## Finding a crystal with a given Young's modulus among crystals of three elements

Among 13 crystals of three elements, we looked for one with a Young's modulus of 137 GPa, allowing 10 GPa, and evaluated the candidates one by one with PET-OMAD-S in UPET. Earlier calculations provide the volume per atom for the candidates, as summarised in the table.

```
candidate	structure	volume per atom (Å³)
GaAlSb2	P-4m2	28.833
Ga5InAs6	P3m1	23.626
Al2SbAs	R3m	25.933
CaMgTe4	P2_1/c	31.407
RbYS2	R-3m	26.385
Si4GeSn	Imm2	22.542
Ba3Sc2S6	I4/mmm	26.784
SnSeO4	Cmmm	11.934
In6SbAs5	Cm	29.260
GeSn4Te5	I4	30.017
Si3GeC4	P-43m	10.711
ScBN2	P4/mmm	9.120
Ti5NbN6	C2/m	9.490
```

The choice is guided by earlier results for crystals of three elements, in which a larger volume per atom mostly came with a lower Young's modulus.

A first calculation for Ga5InAs6 yields a Young's modulus of 86 GPa.

The value is below the target, and the next candidate therefore has a smaller volume per atom. For Si4GeSn, with 22.542 Å³, the result is 98 GPa.

As this falls short of the target, we moved to SnSeO4, a crystal with a smaller volume per atom (11.934 Å³), which gives 140 GPa.

This lies within the tolerance around the target of 137 GPa, so this crystal is the one sought, found after three runs.